## Matching a target Debye temperature within crystals of space group Pm

Target: a Debye temperature of 493.8 K, within 10.0 K. Candidates: 13 crystals of space group Pm. Each is calculated in turn with MACE-MPA-0 in MACE 0.3.16. Earlier calculations give the volume per atom for every candidate. The table lists them.

```
candidate     volume per atom (Å³)
CdGeH2O4                       9.4
Ni3IrSi4                      12.8
Al2In2SbP3                    25.4
Ta3Nb3C5N                     12.0
Al2Ni2Cu3Pt3                  13.5
Ni2Pd4Ge2Sn                   15.1
Ti4CoNi3Si4                   13.2
Co2NiPdGe4                    14.1
CoNi2AuGe4                    14.8
AlGaIn4Sb6                    33.9
Al4Sb2AsP                     25.5
PtIrSi                        14.4
Ti7IrSi8                      14.5
```

Earlier results cover crystals of space group Pm. Within this group, the Debye temperature is mostly lower when the volume per atom is larger. This trend guides the next choice.

The first candidate is Co2NiPdGe4. Its Debye temperature comes out as 362.9 K. The result falls short. The search moves to a smaller volume per atom. The candidate is Ta3Nb3C5N, at 12.0 Å³. The result is 401.7 K. The value lies below the target. So the next candidate should have a smaller volume per atom. CdGeH2O4 is chosen, at 9.4 Å³. Its result is 498.5 K. This crystal matches the target of 493.8 K. The search is complete after three runs.